### Which of the films with (110) faces that contain arsenic has the wanted ionisation energy

The task is to find, among 16 films with (110) faces that contain arsenic, one with an ionisation energy of 5.3 eV, to within 0.1 eV. Each candidate is calculated separately with PBE in GPAW.

Earlier calculations give the band gap for every candidate, as listed below.

```
candidate       crystal structure                     film  band gap (eV)
GaAs(110)             zinc blende                   18.3 Å          0.658
In2AsN(110)                     –    9 Å, N at the surface          0.183
In2AsP(110)                 I-42d                    8.6 Å          0.992
In5Sb2As3(110)                  –  11 Å, Sb at the surface          0.355
MgSnAs2(110)                I-42d                    8.7 Å          0.858
In2BiAs(110)                    –  10 Å, As at the surface          0.180
Al2AsP(110)                     –   8 Å, As at the surface          1.212
In2SbAs(110)                    –   9 Å, Sb at the surface          0.565
CdGeAs2(110)                I-42d                    6.4 Å          0.469
CdSiAs2(110)                I-42d                    4.2 Å          1.024
AlAs(110)             zinc blende                    6.1 Å          0.339
ScAsO4(110)              I4_1/amd                    7.2 Å          3.138
TlAs(110)             zinc blende                    6.7 Å          0.242
Mg2As2O7(110)                C2/m                    5.2 Å          3.164
Li3As(110)                  Fm-3m                    6.5 Å          0.712
LiMgAs(110)          half-Heusler                    6.6 Å          1.252
```

To choose among the candidates, we use what earlier results for films with (110) faces that contain arsenic show: a larger band gap mostly comes with a higher ionisation energy. First calculated is In5Sb2As3(110), and the result is 4.5 eV. That is too low, so the next candidate has a larger band gap: CdSiAs2(110), with 1.024 eV. It gives 5.4 eV. This crystal meets the target of 5.3 eV, and the search stops after two runs.